The question for MoS2 (P6_3/mmc) is at which biaxial strain in the (0001) plane its band gap reaches 1.217 eV, within 0.010 eV. We answer it with HSE06@PBE calculations in GPAW. These calculations start from structures relaxed with PBE+D3(BJ), not with the method used for the properties themselves. The calculations can only be run at the following settings: 0, +1.2, +2.4 and +3.6 %.

The search begins at +2.4 %, where the value is 1.079 eV. This value lies below the target. One run alone does not tell us in which direction to go, so we try +3.6 % next and obtain 0.857 eV. The linear estimate from the last two runs is about +1.7 %. The nearest available setting is +1.2 %, and there the value is 1.219 eV. At +1.2 % the result is 1.219 eV, which meets the target of 1.217 eV after three runs.

The table below lists every run described above, in the order in which it was made.

```
strain (%)  band gap (eV)
2.4                 1.079
3.6                 0.857
1.2                 1.219
```